Among 14 crystals of space group Pmm2 that contain phosphorus, we look for one that reaches a formation energy of -0.150 eV/atom, within 0.030 eV/atom, calculating each candidate with SevenNet-l3i5 in SevenNet. Earlier calculations give the volume per atom of each candidate, as the following table lists.

```
candidate,volume per atom (Å³)
GaAlP2,20.793
Mg3AsP,23.217
TaWMo2As2P2,15.844
AlInAsP,24.930
Al2In2As3P,25.681
Ta2NbPSe10,26.493
In6Sb3AsP2,31.867
In3SbAsP,30.657
YSc3AlInP6,19.517
InBSbP,20.884
Al4SbAsP2,23.630
In4SbAsP2,29.628
TaNb3As2P2,17.044
In3Sb2P,32.975
```

Earlier results for crystals of space group Pmm2 that contain phosphorus show that those with a larger volume per atom mostly have a higher formation energy, and this guides the choice of the next candidate.

The search starts with AlInAsP, whose formation energy comes out as -0.401 eV/atom.

A larger volume per atom should raise the value, so we try In4SbAsP2 (29.628 Å³) and find -0.196 eV/atom.

A straight line through the last two results puts the target at a volume per atom of about 30.682 Å³. Among the crystals left, In3SbAsP comes nearest with 30.657 Å³, and it gives -0.194 eV/atom.

Too low, so we pick a crystal with a larger volume per atom, namely In6Sb3AsP2 at 31.867 Å³. It yields -0.164 eV/atom.

With this result, the search has found the crystal it needs.